Among 10 crystals of space group Pmm2 that contain arsenic, the one with a minimum optical phonon frequency of 35.84 cm⁻¹, within 2.00 cm⁻¹, was sought by calculating one candidate after another with PBEsol in VASP 6.6.1. The following table gathers the bulk modulus of the candidates, taken from earlier calculations.

```
candidate,bulk modulus (GPa)
Al4SbAsP2,73.0
Ga4SbAsP2,70.3
CaHgAsI,19.1
Al2In4As3P3,66.7
Al5InAs6,70.4
Al4As3P,75.8
B4SbAsP2,142.5
In4SbAsP2,56.3
GaAuAsP,81.9
Ga2In2Sb3As,49.6
```

For crystals of space group Pmm2 that contain arsenic, previous results indicate that the minimum optical phonon frequency is mostly higher when the bulk modulus is higher, and the search made use of this.

CaHgAsI is taken first, and its minimum optical phonon frequency comes to 23.55 cm⁻¹. To raise the value, the search moves to a higher bulk modulus and takes In4SbAsP2 (56.3 GPa), which gives 41.85 cm⁻¹. From a straight line through the last two results, the target should lie at a bulk modulus of about 44.1 GPa. Among the remaining crystals, Ga2In2Sb3As, at 49.6 GPa, is closest and gives 36.49 cm⁻¹. This is the crystal the search was looking for, so no further candidates were examined.